The task is to find the share of Al replaced by B at which AlAs (zinc blende) has a maximum zone-centre vibration frequency of 617.74 cm⁻¹, allowing a deviation of 6.00 cm⁻¹. To do so, we perform calculations with PBEsol in GPAW 26.7.0. It should be kept in mind that runs are possible at 0, 25, 50, 75 and 100 % and at no other settings.

A first calculation is made at 100 %. The result is 731.19 cm⁻¹. Since the first run sat at the edge of the available settings and its value was too high, the remaining settings all lie on one side. Of these, 50 % is tried next and gives 605.50 cm⁻¹. Since the results at 50 % and 100 % enclose the target, the next run is at 75 %, between the two. The result is 635.15 cm⁻¹. No available setting gives a result within the tolerance. The neighbouring settings 50 % and 75 % give results on either side of the target of 617.74 cm⁻¹, yet both miss it. Of these, 50 % comes closest, with 605.50 cm⁻¹. Interpolating linearly between them, we would expect the target at about 60 %.

For reference, every run from the preceding steps is collected in the following table, in the order of execution.

```
share replaced (%)	max. vibration at Γ (cm⁻¹)
100	731.19
50	605.50
75	635.15
```